Using rev-vdW-DF2 in VASP, we search for the pressure at which the change in volume per atom of AlB2N3 (C2/m) equals −1.94 % within 0.30 %. The available runs cover 0.5, 1, 1.5 and 2 GPa, and no other settings.

Our first run is at 1 GPa. The result is −2.74 %. Too low so far. Since one run says nothing about the direction, we add a run at 1.5 GPa. It gives −3.88 %. A straight line through the last two runs reaches the target at about 0.65 GPa. The nearest available setting is 0.5 GPa, which gives −1.46 %. None of the available settings works. The results for the neighbouring settings 0.5 GPa and 1 GPa lie on either side of −1.94 %, each outside the tolerance. The best we can offer is 0.5 GPa, at −1.46 %. A straight line between the two results gives about 0.69 GPa for the target.